## Selection of a crystal from crystals that contain gallium by its band gap

Using PBE+D3(BJ) in SIESTA, we compute the band gap of 13 crystals that contain gallium one by one until a candidate reaches 0.845 eV within 0.060 eV. All calculations use structures that we first relax with PBEsol.

The following table gives the known mean atomic mass of each candidate.

```
candidate          mean atomic mass (u)
Al2GaInS6 (Pm)                    43.09
Ga3InSb4 (P-4m2)                 101.38
GaN (R-3m)                        41.87
GaAuS3 (Cc)                       72.57
Al4Ga4AsP7 (P3m1)                 42.41
Ga4Sb2AsP (R3m)                   78.54
AlGaInAs3 (P1)                    72.72
Ga3SbAsP (Cm)                     72.80
GaIn4AsP4 (Cm)                    72.78
Ga5As2P3 (R3m)                    59.14
Ga3InO6 (R3)                      42.00
Ga3InN4 (P3m1)                    47.50
AlGaInAs3 (Cm)                    72.72
```

The choice of candidates follows a trend seen in earlier results for crystals that contain gallium. In these, a higher mean atomic mass usually comes with a smaller band gap.

Our first calculation, for GaAuS3, gives 0.169 eV. This is too low, so we turn to a crystal with a lower mean atomic mass: Ga3InN4, with a mean atomic mass of 47.50 u, gives 0.820 eV. This crystal fulfils the criterion, which concludes the search.